The question for HfSe2 (P2_1/c) is at which biaxial strain in the (100) plane its in-plane stress reaches -1.4 GPa, within 0.3 GPa. We answer it with r2SCAN calculations in the unnamed plane-wave code. We can run the calculations at -2, -1, +1 and +2 % and at no other settings.

Our first run is at +1 %. It comes out at 1.6 GPa.
So far the result is too high. We know that more stretching needs more tensile stress, so that points to -1 % as the next setting. It gives -1.6 GPa.
This one is within tolerance. -1 % gives -1.6 GPa against a target of -1.4 GPa, found in two runs.
An interpolation between the runs gives about -0.87 % as the setting for exactly -1.4 GPa.